There are 10 films with (100) faces to choose from. The target is an ionisation energy of 5.663 eV, with a tolerance of 0.100 eV. The candidates are calculated one after another with HSE03 in VASP. The structures used here come from an earlier relaxation with r2SCAN. The table below lists the band gap of each candidate. These values come from earlier calculations.

```
candidate	crystal structure	film	band gap (eV)
Sc3InN4(100)	I4/mmm	9.0 Å	2.2
Ga3Sb2As(100)	I-4m2	6.3 Å	0.4
ZrHfTi2O8(100)	Imm2	10.1 Å	3.0
Zn2AgBO4(100)	I-42m	4.7 Å	2.3
In5Sb3P2(100)	Imm2	8.9 Å	1.4
Sn4PbSe5(100)	I4/mmm	8.5 Å	1.1
Al2Ga3As5(100)	I-4m2	4.0 Å	2.3
GaIn2SbAs2(100)	Imm2	8.6 Å	1.4
Cd5Te4Se(100)	I-4m2	6.8 Å	1.9
Sc5InN6(100)	C2/m	9.6 Å	1.4
```

Among films with (100) faces, a larger band gap mostly goes with a higher ionisation energy. This is known from earlier results. It helps us choose the next candidate.

First, Ga3Sb2As(100) is calculated. The result is 4.906 eV. The value lies below the target. A crystal with a larger band gap is therefore next. This is Sn4PbSe5(100), at 1.1 eV. The result is 4.711 eV. Against the rule of thumb, Sn4PbSe5(100) moved the result away from the target. This shows that the band gap is not all that counts. The search is not finished yet. Since the value is too low, the search moves to a larger band gap. The next candidate is In5Sb3P2(100), with 1.4 eV. It gives 5.114 eV. I drew a straight line through the last two results. It meets the target at a band gap of roughly 1.8 eV. Cd5Te4Se(100) is nearest to this, with 1.9 eV, and gives 5.659 eV. The target of 5.663 eV is met within the tolerance. The search over crystals took four runs.